This section finds the biaxial strain in the (0001) plane that gives Se (P3_121) an in-plane stress of 0.8 GPa. The tolerance is 0.1 GPa. PBE+D3(BJ) calculations in VASP 6.6.1 are used. Only the settings -3, -1.5, +1.5 and +3 % can be used.

A first calculation at -1.5 % yields -0.5 GPa. So far the value is too low. We know that more stretching needs more tensile stress. The search therefore moves to +1.5 % and obtains 0.4 GPa. A straight line through the last two runs reaches the target at about +2.8 %. The nearest available setting is +3 %. It gives 0.8 GPa. That is close enough to 0.8 GPa. No further runs are needed.

The table below lists all runs in the order they were made.

```
strain (%)	in-plane stress (GPa)
-1.5	-0.5
1.5	0.4
3	0.8
```